Calculations with VASP at the PBE level are used to find the biaxial strain in the (111) plane at which InN (zinc blende) has a volume per atom of 16.813 Å³ ± 0.030 Å³. Calculations are available only at 0, +1, +2 and +3 %.

Run 1: 0 %, result 16.116 Å³.

+1 % is chosen next. The value so far is too low, and stretching a crystal usually gives it more volume. The run with +1 % gives 16.338 Å³.

A linear estimate based on the last two runs gives +3.1 %. The closest available setting is +3 %. It yields 16.796 Å³.

This value meets the target within the tolerance, and the search is finished after three runs.

The following table lists every run described above, in order of execution.

| strain (%) | volume per atom (Å³) |
|---|---|
| 0 | 16.116 |
| 1 | 16.338 |
| 3 | 16.796 |